### Finding the pressure that gives Zr2HfSiO8 (I-4) a set change in volume per atom

We want the pressure at which the change in volume per atom of Zr2HfSiO8 (I-4) reaches -7.7 %, within 0.3 %. PBE calculations in VASP 6.6.1 answer this. Our data set gives results at 5, 10, 15 and 20 GPa only.

At 5 GPa the calculation gives -2.2 %. The first run used a setting at one end of the range and gave a value that is too high. Only settings on one side remain. The next run therefore uses 15 GPa, which gives -6.1 %. The linear estimate from the last two runs is about 19.1 GPa. The nearest setting we can use is 20 GPa. The result is -7.7 %. That is close enough to -7.7 %, and we stop here after three runs.